Task: find the biaxial strain in the (10-10) plane at which the band gap of MgTe (wurtzite) reached 1.84 eV, within 0.03 eV. Calculations were run with PBE in GPAW. Structures used here came from an earlier relaxation with PBEsol. Only the settings 0, +1.5, +3 and +4.5 % were available for runs.

A first calculation at 0 % gave 2.37 eV. The result of the first run, made at an end of the range of settings, was too high. That left only the settings on one side. +3 % was tried next and gave 2.04 eV. A linear estimate placed the target at about +4.8 %. The run was made at +4.5 % instead, as the nearest possible setting, and gave 1.84 eV. The search ended here, since the result was inside the tolerance. Total: three runs.